## Screening crystals that contain tungsten for a crystal with a given Young's modulus

The aim is to find which of 15 crystals that contain tungsten has a Young's modulus of 375 GPa within 10 GPa. Calculations with GFN1-xTB in tblite treat the candidates one after the other.

Earlier calculations give the following values of volume per atom for the candidates.

```
candidate         volume per atom (Å³)
NbW2MoS8 (Pmm2)                  16.99
TaWMo2S8 (P3m1)                  17.34
TaWMo2Se8 (Pmm2)                 19.07
ZrW3Se8 (P-6m2)                  20.06
WMo3Se12 (P4)                    26.51
HfW3Se8 (P1)                     20.29
WS2 (R3m)                        16.94
WSe2 (P6_3/mmc)                  18.85
W2Mo2TeS7 (P3m1)                 17.40
WMoSe3S (P3m1)                   18.73
TaW12Mo (P-1)                    16.82
TaW7 (P2/m)                      16.73
Rh7W (Fm-3m)                     14.42
TaW7 (Cmmm)                      17.03
WMoSeS3 (P3m1)                   17.73
```

The choice of candidates follows a trend seen in earlier results for crystals that contain tungsten. In these, a larger volume per atom usually comes with a lower Young's modulus. For TaW7 (Cmmm), the first candidate, the calculation gives 358 GPa. This is too low, so we turn to a crystal with a smaller volume per atom: TaW7 (P2/m), with a volume per atom of 16.73 Å³, gives 396 GPa. The result lies above the target, which points to WS2 with its larger volume per atom of 16.94 Å³. It yields 96 GPa. To bring the value up, we move to TaW12Mo, which has a smaller volume per atom (16.82 Å³). Its result is 373 GPa. The value matches the target of 375 GPa within the tolerance, so this crystal ends the search after four runs.